For NiPt2Ru (P4/mmm), the strain along [110] under uniaxial stress that brings the density to 16.30 g/cm³ within 0.01 g/cm³ was sought through calculations with PBE in SIESTA. Runs are restricted to the settings -3.6, -2.4, -1.2 and 0 %.

The search was begun at 0 %, where 16.22 g/cm³ was obtained. The result up to this point was too low. This, together with the fact that stretching a crystal usually lowers its density, led to -1.2 % being calculated next, and 16.31 g/cm³ was obtained. The target of 16.30 g/cm³ was thus met within the tolerance, and no further runs were made.